Screening crystals that contain platinum for a target value of the bulk modulus

Among 12 crystals that contain platinum, one is sought whose bulk modulus equals 207.19 GPa within 10.00 GPa. The candidates are calculated one after the other with PBEsol in the unnamed plane-wave code.

For each candidate, the formation energy has already been calculated. The values are as follows.

\begin{tabular}{lr}
\hline
candidate & formation energy (eV/atom) \\
\hline
La4Pt4BiSb3 (P-43m) & -1.111 \\
AgPt7 (Fm-3m) & -0.004 \\
PdPtSi (I-4m2) & -0.725 \\
PtSnTe4 (Imma) & -0.211 \\
PdPtSi2 (Pmc2\_1) & -0.682 \\
TaPtMo2 (P4\_2/mmc) & -0.218 \\
Ta8NiPt3 (P422) & -0.385 \\
NiPtMo2 (Pmm2) & -0.185 \\
TiCu4Pt (F-43m) & -0.289 \\
AlCuPt2 (I-4m2) & -0.546 \\
Cs2PtI4 (P4/mmm) & -1.125 \\
Pt4W (I4/m) & -0.293 \\
\hline
\end{tabular}

Since earlier results for crystals that contain platinum show that a higher formation energy mostly accompanies a higher bulk modulus, this relation serves as a guide in choosing among the candidates.

1. The first crystal calculated is NiPtMo2, with a result of 283.77 GPa.
2. Since the value is too high, a candidate with a lower formation energy is chosen, namely AlCuPt2 (-0.546 eV/atom). The calculation gives 213.72 GPa.

This crystal is therefore the one sought, and the search ends.